Search over pressure for a target density of states near the Fermi level in SrBi (Cmcm)

We run GPAW with PBEsol at several values of the pressure until the density of states near the Fermi level of SrBi (Cmcm) lies within 0.01 states/eV per atom of 0.66 states/eV per atom. Runs are possible only at 0, 1.5, 3 and 6 GPa, and the search therefore stays within this set.

We begin with a run at 0 GPa. It gives 0.75 states/eV per atom.

With the first setting at the edge of the range and its value too high, the search has only one direction to go. It proceeds to 3 GPa, which gives 0.66 states/eV per atom.

With this result inside the tolerance around the target of 0.66 states/eV per atom, the search concludes after two runs.